**Finding a target formation energy among crystals that contain gallium**

Which of 13 crystals that contain gallium has a formation energy of -1.760 eV/atom, within 0.050 eV/atom? The formation energy is calculated with PBE in Quantum ESPRESSO, one candidate at a time. The volume per atom of each candidate is known from earlier calculations. The values are listed below.

| candidate | structure | volume per atom (Å³) |
|---|---|---|
| GaBBi2 | P3m1 | 26.899 |
| Ga6AsP5 | P3m1 | 21.360 |
| GaIn3Sb4 | P-43m | 34.712 |
| AlGa2As3 | Imm2 | 23.669 |
| Al2Ga3InP3N3 | P31m | 16.294 |
| Sc4GaInN6 | Pmmn | 11.493 |
| AlGa | R-3m | 17.434 |
| ScGaInN3 | I4mm | 11.558 |
| AlGa2Sb2N | I-4m2 | 22.833 |
| GaIn5N6 | P3m1 | 15.399 |
| ZnGa2O4 | spinel | 10.769 |
| Ga4SbAs2P | P-42m | 24.384 |
| GaIn2Se3 | Immm | 24.637 |

Among crystals that contain gallium, earlier results link a larger volume per atom to a higher formation energy in most cases. This guides the search. Sc4GaInN6 is calculated first. It gives -1.178 eV/atom. Too high. The next candidate should have a smaller volume per atom. ZnGa2O4, at 10.769 Å³, gives -1.751 eV/atom. This crystal meets the target of -1.760 eV/atom. No more candidates need testing.